### Tuning the gap between filled and empty levels of In4Se3S (sheet) through the share of In replaced by Cd

To find the share of In replaced by Cd at which In4Se3S (sheet) attains a gap between filled and empty levels of 0.13 eV, within 0.04 eV, we performed a series of r2SCAN calculations with VASP 6.6.1. Prior to these calculations, the crystal structures were relaxed with PBEsol. Since runs are possible only at 0, 6.25, 12.5 and 25 %, the answer is restricted to these values.

We began at 0 %, where the calculation yields 2.24 eV. With the first run at the edge of the range giving too high a value, the search could continue in one direction only, and the run at 12.5 % then gave 0.22 eV. The direction of the last step was correct, but its size was insufficient. A run further along, at 25 %, gives 0.00 eV. The search closed without success. Of the two adjacent settings 12.5 % and 25 %, whose results enclose the target of 0.13 eV, 12.5 % comes nearer with 0.22 eV, but still lies outside the tolerance, as does the other. Interpolating linearly between them gives about 17.6 % for the target.

The table below lists all of the runs described above in the order in which they were performed.

```
share replaced (%)	gap between filled and empty levels (eV)
0	2.24
12.5	0.22
25	0.00
```